This section determines the biaxial strain in the (001) plane that brings the volume per atom of Al2CdTe4 (I-4) to 30.3 Å³ within 0.1 Å³. The calculations use LDA in CP2K 2026.2. Our calculations admit no settings other than -3, -1.5, 0, +1.5 and +3 %.

We begin at 0 % and obtain 31.0 Å³.

So far the value is too high. Given that stretching a crystal usually gives it more volume, the search turns to −1.5 %, where the calculation yields 30.6 Å³.

A straight line through the two latest runs meets the target near −2.6 %. The closest setting on offer is −3 %. It returns 30.1 Å³.

The settings −3 % and −1.5 % are neighbours, and the target 30.3 Å³ lies between their results, yet neither result falls within the tolerance. The closer of the two is −3 %, with 30.1 Å³. A straight line between the two results reaches the target at about −2.4 %.